**Screening of crystals that contain arsenic for minimum direct gap**

The search seeks, among 10 crystals that contain arsenic, one with a minimum direct gap of 1.40 eV to within 0.06 eV, calculating each candidate in turn with r2SCAN+rVV10 in VASP 6.6.1. The crystal structures were relaxed beforehand with PBEsol. Known values of mean atomic mass for the candidates are as follows.

```
candidate	structure	mean atomic mass (u)
Al3Ga2InAs6	Cm	65
Al5As3P2	I-4m2	42
GaIn2As3	Imm2	87
YAsO4	I4_1/amd	38
BaZnAsF	P4/nmm	74
Al2SbAs	R3m	63
GaInAs2	P-4m2	84
Na3As2PI2	Fmm2	63
Al2GaIn3As3P3	Cm	65
Al5SbAs2P2	I-4m2	47
```

In earlier results for crystals that contain arsenic, those with a higher mean atomic mass mostly showed a smaller minimum direct gap. Candidates are chosen with this in mind.

The first candidate, GaIn2As3, gives a minimum direct gap of 0.25 eV. Too low, so the search turns to a lower mean atomic mass, choosing BaZnAsF (74 u), which gives 0.58 eV. From the last two results, a linear estimate gives a mean atomic mass of about 42 u. The closest candidate left is Al5As3P2 (42 u), which gives 1.89 eV. The value is too high. Al5SbAs2P2 is calculated next, because its mean atomic mass of 47 u is higher. The result is 1.38 eV. This meets the target of 1.40 eV within the tolerance, so the crystal is the one looked for.